Here is the question. At which biaxial strain in the (100) plane does the in-plane stress of GaAlAs2 (Cm) reach -1.1 GPa, within 0.2 GPa? We answer it with GFN1-xTB calculations in tblite. The catch is that runs exist for -1.6, -0.8, +0.8 and +1.6 % and for nothing in between.

Start with +0.8 %. The value comes out at 1.0 GPa. The value came out too high. What we know is that more stretching needs more tensile stress. So -1.6 % is the sensible next step. It gives -2.3 GPa. Use the last two points for a linear estimate. That gives about -0.73 %. The available setting nearest to it is -0.8 %, with -1.1 GPa. That result falls inside the tolerance. The search ends here, with three runs in total.